This search looks for the pressure that gives FePdAs2Se2 (P2_1) a lattice parameter a of 5.797 Å, with a tolerance of 0.006 Å. All runs use PBEsol in VASP. Runs are available only at 0, 2.5, 5, 7.5 and 10 GPa.

The run at 0 GPa comes first and gives 5.843 Å.

So far the value was too high. The next setting, 5 GPa, lies on the side indicated by the fact that pressure usually shortens the lattice parameters. Its result was 5.777 Å.

A linear estimate points to roughly 3.5 GPa, so the next run is at the nearest setting, 2.5 GPa. It gives 5.809 Å.

Settings 2.5 GPa and 5 GPa are neighbours, and the target of 5.797 Å lies between their results. Neither result falls within the tolerance. The closest is 2.5 GPa, with 5.809 Å. A linear interpolation between the two reaches the target at about 3.4 GPa.